For AlBPN (P3m1), I searched for the thickness of a film with (11-20) faces that gives a minimum direct gap of 1.496 eV within 0.020 eV, using calculations with PBEsol in VASP. For the geometry of each crystal I used structures relaxed earlier with r2SCAN. I could only run the calculations at 6.3, 7.9, 9.5 and 11.1 Å.

At 7.9 Å, where I began, the value came out as 1.695 eV. The value was above the target, but with only one run I did not know in which direction to change the setting. I therefore tried 6.3 Å next and got 1.844 eV.

The change was in the wrong direction, so I switched to 9.5 Å on the opposite side and got 1.573 eV. The last step went the right way but not far enough, so I went further on to 11.1 Å. This gave 1.484 eV. Because this result is within the tolerance of the target, I did not need any further runs.